Which of 10 crystals of space group Cm has a band gap of 0.68 eV, within 0.10 eV? The band gap is calculated with BLYP in VASP for one candidate at a time. The geometries had been optimized with PBE prior to the calculations reported here.

The candidates and their known mean atomic mass are listed in the table below.

| candidate | mean atomic mass (u) |
|---|---|
| AlGaIn3Sb3N2 | 83.45 |
| NiSnBi2O6 | 69.14 |
| GeSnTeS | 87.75 |
| Al6AsPN4 | 26.98 |
| Al3In2CuO8 | 35.87 |
| SiGeN2O | 28.95 |
| FeSnBi2O6 | 68.85 |
| MgSnBi2O6 | 65.70 |
| AlGaIn3As3N2 | 69.39 |
| SiGe | 50.36 |

Among crystals of space group Cm, a higher mean atomic mass mostly goes with a smaller value of band gap, according to earlier results. The search makes use of this.

Starting with Al6AsPN4, the band gap is found to be 2.35 eV.

Too high a value calls for a higher mean atomic mass, so SiGe (50.36 u) follows. It gives 0.69 eV.

This is the crystal that was looked for, and the search ends.